The aim is to find the pressure at which the mean nearest-neighbour distance of CaZrPd2Pb (Cmmm) reaches 2.7966 Å, to within 0.0010 Å. This is answered with PET-OMAD-S calculations in UPET 0.3.1. Runs may be carried out at 0, 1, 2 and 3 GPa, and at no other settings.

A first calculation at 0 GPa returns 2.8057 Å. The value so far is too high. Since pressure usually brings the atoms closer together, the next setting lies on the side this indicates, and 2 GPa gives 2.7872 Å. On a linear estimate from the two most recent runs, the target lies near 1.0 GPa. A run at 1 GPa, the nearest available setting, gives 2.7961 Å. This is within tolerance of the target, so the search ends here.